The question is at which biaxial strain in the (10-10) plane the in-plane stress of Co3NiSi8 (R-3m) reaches 4.5 GPa, within 0.5 GPa. I answered it with PET-OMat-S calculations in UPET. At the moment the only settings I can compute are -2, -1, +1 and +2 %.

The first run, at -1 %, gives -2.7 GPa. Right now the value is too low. Since more stretching needs more tensile stress, I moved to +1 %. The value there is 2.3 GPa. The linear estimate from the last two runs is about +1.9 %. I used +2 %, the closest setting, and got 4.3 GPa. This one is within the tolerance. The search is finished.